**Screening of crystals of 5 elements for a given band gap**

We ask which of 9 crystals of 5 elements has a band gap of 1.2 eV, within 0.1 eV. We compute the band gap for one candidate at a time with PBE in SIESTA 5.4.2. For guidance, the known mean atomic mass of each candidate appears below.

```
candidate     structure  mean atomic mass (u)
HfTiNbRuN4         P2/m                    60
Mg5Zn3TeSeS6         Cm                    45
SrLi2TaNbO7        Cmcm                    41
NaSrLaWO6         F-43m                    53
Mg4Si2GeSnN8         P1                    29
Mg2Zn2TeSeS2         P1                    56
Lu2AlGaIn2N6         Pm                    63
BaSrZrHfO6        F-43m                    59
Al2In2SbAs2P         Pm                    73
```

In earlier results for crystals of 5 elements, a higher mean atomic mass usually accompanies a smaller band gap. Candidates are chosen with this in mind.

We compute NaSrLaWO6 first and obtain 2.4 eV.

Since the value is above the target, we try Lu2AlGaIn2N6, with a higher mean atomic mass of 63 u. This gives 1.2 eV.

The target, 1.2 eV, is thus met by this crystal. In total the search took two runs.